So, for Se5S (P1), we're looking for the strain along [001] under uniaxial stress where the uniaxial stress comes out at −0.54 GPa, within 0.05 GPa. Each run is an r2SCAN+D3(BJ) calculation in GPAW. Before guessing, remember that the setting can only be -2, -1, +1 and +2 %, because those are the runs we are able to do.

First we try +2 %, which gives 0.53 GPa. Here is the reasoning. The value is too high, and more stretching needs more tensile stress. Following that, we pick −1 % and get −0.26 GPa. Drawing a straight line through these two points, the target falls at roughly −2.1 %. We go to −2 %, the closest setting we can use, and get −0.51 GPa. Close enough to −0.54 GPa, and the search ends after three runs.